Among 11 crystals that contain tantalum, a crystal with a Debye temperature of 305.59 K ± 10.00 K is sought. Candidates are calculated one after another using UPET 0.3.1 at the PET-OMAD-S level. For guidance, the mean atomic mass of every candidate, known in advance, is tabulated below.

```
candidate   structure  mean atomic mass (u)
TiTaAlW         F-43m                 109.9
Hf2TaC3        I4/mmm                  95.7
TaW3             Cmmm                 183.1
HfTaSi           Ima2                 129.2
ZrTaWC3          P3m1                  82.0
LiTaO3            R-3                  47.2
HfTaN          P4/nmm                 124.5
TiTaSi2Ge2       F222                  71.7
TaNbWC3          P3m1                  82.3
Ti2Ta4WC7          Cm                  77.7
TaVN2            Pmm2                  65.0
```

In earlier results for crystals that contain tantalum, the mean atomic mass and the Debye temperature mostly move in opposite directions: a higher mean atomic mass goes with a lower Debye temperature. This trend is used in selecting the next candidate.

A first calculation for Hf2TaC3 gave a Debye temperature of 517.56 K.

As the last result is too high, TaW3, with a higher mean atomic mass (183.1 u), was calculated next and gave 300.85 K.

This is within the tolerance of the target, so this crystal is the one sought, and the search was ended after two runs.